Question: which of 13 crystals that contain nitrogen has a band gap of 5.29 eV, within 0.10 eV? We calculate the band gap one candidate at a time, using r2SCAN in VASP. For each candidate, the volume per atom is known from earlier calculations. The table lists these values.

```
candidate,volume per atom (Å³)
Si5CN8 (Pm),9.7
Sr2MoNO6 (I4/m),12.2
In2PN (P3m1),20.4
BiS2N (R-3m),17.9
HfN (rock salt),11.5
Ga3AlN4 (Cmm2),11.2
YN (CsCl type),13.3
Hf3N4 (Fd-3m),13.1
Ga3AlN4 (Pm),11.2
LaYN2 (P3m1),19.7
GaN (zinc blende),11.4
Y2AsN (R-3m),19.2
Si3N4 (P31c),10.4
```

Earlier results for crystals that contain nitrogen show a trend. Those with a larger volume per atom mostly have a smaller band gap. We use this to guide the choice.

We start with HfN. The result is 0.00 eV.

The result is below the target. The next candidate should have a smaller volume per atom. We take Si3N4, whose volume per atom is 10.4 Å³, and get 5.34 eV.

This crystal matches the target within the tolerance. The search is done.